The change in volume per atom of HfTi2CN2 (Immm) as a function of the pressure

Our aim is a change in volume per atom of -1.383 % for HfTi2CN2 (Immm), within 0.200 %, by choosing the pressure. We find the right setting through PET-OMAD-S calculations done with UPET. Only the following settings can be computed: 4, 8, 12 and 16 GPa.

A first run at 16 GPa gives a value of -5.613 %. Since the first run sat at an extreme setting and gave too low a value, only one direction is left to search. The next run used 8 GPa. It gave -2.906 %. Fitting a straight line to the last two points, we expect the target at roughly 3.5 GPa. The closest available choice, 4 GPa, yields -1.492 %. This is within the tolerance, so the search ends here.